### Finding a crystal with a wanted mean nearest-neighbour distance among crystals of space group P4_2/mnm

I searched 10 crystals of space group P4_2/mnm for a mean nearest-neighbour distance of 2.34 Å, allowing 0.02 Å. The calculations were made with PBE in VASP, one candidate after another. The known values of mean atomic mass for the candidates are these:

| candidate | mean atomic mass (u) |
|---|---|
| Ta | 180.9 |
| Ta2NiO6 | 57.4 |
| MgO | 20.2 |
| Na3PtO2 | 49.3 |
| CoGe3 | 69.2 |
| MgBi2O6 | 59.8 |
| CdO | 64.2 |
| Zn3Co | 63.8 |
| BeO | 12.5 |
| CrO2 | 28.0 |

The search was guided by a trend seen in earlier results for crystals of space group P4_2/mnm, namely that a higher mean atomic mass mostly comes with a larger mean nearest-neighbour distance. The search began with Ta, which gave 2.74 Å. The result being too high, the next candidate was CoGe3, which has a lower mean atomic mass (69.2 u). It gave 2.33 Å. This crystal is therefore the one sought, found after two runs.